AlN (wurtzite): adjusting share of Al replaced by Sc to reach a wanted density

The question is at which share of Al replaced by Sc the density of AlN (wurtzite) reaches 3.408 g/cm³, to within 0.020 g/cm³. We answer it by calculation with PET-OMAD-S in UPET 0.3.1. The calculations are limited to a fixed set of settings, namely 0, 33.3, 50, 83.3 and 100 %, and no values in between are available.

The first run, at 100 %, gives 3.726 g/cm³. With the first run at one end of the range and its value too high, there is only one direction left to search. 50 % comes next and yields 3.547 g/cm³. Treating the last two runs as lying on a straight line, the target falls at about 11 %. At 0 %, the nearest available setting, we find 3.251 g/cm³. From a linear estimate based on the last two runs, the target should lie near 27 %. The run at 33.3 %, as close as the settings allow, gives 3.397 g/cm³. That lies within the tolerance of the target, so the search ends here.